The question here is at which strain along [11-20] under uniaxial stress the mean nearest-neighbour distance of Li2TaNbO6 (R-3) reaches 1.9541 Å, within 0.0020 Å. Calculations with PBEsol in VASP 6.6.1 are used to answer it. Calculations are available only at the following settings: -3, -1.5, 0, +1.5 and +3 %.

The search opens with a run at 0 %, which gives 1.9822 Å. With the result too high, we can rely on a simple physical fact: stretching a crystal usually moves its atoms apart. The setting that this suggests next is -1.5 %, and it gives 1.9707 Å. The last two runs, joined by a straight line, suggest about -3.7 %. We therefore try -3 %, the nearest available setting, which gives 1.9553 Å. This is within the tolerance, so -3 %, with 1.9553 Å, answers the question after three runs.